Task: which of 16 crystals that contain aluminium has an elastic constant C13 of 50.15 GPa, within 4.00 GPa? We calculate the elastic constant C13 with PET-OMAD-S in UPET 0.3.1, one candidate at a time.

The table below shows the volume per atom for each candidate. These values come from earlier calculations.

```
candidate,volume per atom (Å³)
Al4CuRh (P4/mmm),16.2
TiNbAl10 (R-3),15.9
ZnAl4Cu (I422),15.2
AlMo3C2 (P6_3/mmc),12.1
Al6Sb2P3N (P3m1),21.1
Al3Ni2 (P-3m1),13.5
AlGa3P4 (P-4m2),20.2
Al5Mo (P6_322),15.1
Al3Ga2As5 (R3m),22.8
ScAl3Ga2N6 (P3m1),11.4
NaAlS2 (I-42d),22.3
ScAl2InN4 (I-4),12.5
CaAl2GaAs (P3m1),21.3
AlIn2As3 (P3m1),26.4
ScAl2In3N6 (P3m1),13.6
AlAg2Pt2As (P4mm),16.8
```

Among crystals that contain aluminium, the elastic constant C13 is mostly lower where the volume per atom is larger. This is known from earlier results. We choose candidates with it in mind.

For Al3Ga2As5, the first candidate, the elastic constant C13 is 33.34 GPa. The value is below the target. So the next crystal should have a smaller volume per atom. Al6Sb2P3N has 21.1 Å³, and it gives 49.19 GPa. So this crystal is the one we wanted. We stop.